**Adjusting the share of Sc replaced by Y to set the Debye temperature of ScN (rock salt)**

This search aims to find the share of Sc replaced by Y at which ScN (rock salt) attains a Debye temperature of 728.69 K, to within 10.00 K, using PBEsol calculations in VASP 6.6.1. Because the runs could be performed only at 0, 25, 50, 75 and 100 %, the search for the wanted value is restricted to these settings.

Starting at 0 %, the calculation returns 905.65 K.

With the first run at a limit of the range and its value too high, the search could move in one direction only. It turned next to 25 %, and the result was 801.73 K.

From the last two runs, a linear estimate puts the target at roughly 43 %. At 50 %, the closest setting available, the result is 728.14 K.

That is close enough to the target of 728.69 K, and the search is complete after three runs.